This study identifies, by calculation, the biaxial strain in the (001) plane required for the Fermi velocity of FeCoNiPt (Pmmm) to equal 3.48 ×10⁵ m/s within 0.01 ×10⁵ m/s. All runs use PBE as implemented in VASP 6.6.1. Runs are available exclusively at -1, 0, +1 and +2 %, and no intermediate settings were examined.

The search begins at +2 %, where the value is 3.25 ×10⁵ m/s. With the extreme setting yielding an insufficient value in the first run, the remaining candidates all lie on a single side. The subsequent calculation at +1 % returns 3.31 ×10⁵ m/s. A straight line through the last two runs reaches the target at approximately -1.8 %. The nearest available setting, -1 %, gives 3.48 ×10⁵ m/s. At -1 %, the value of 3.48 ×10⁵ m/s lies within tolerance, concluding the search after three runs.

For reference, the complete set of runs is given below in order of execution.

```
strain (%),mean Fermi velocity (×10⁵ m/s)
2,3.25
1,3.31
-1,3.48
```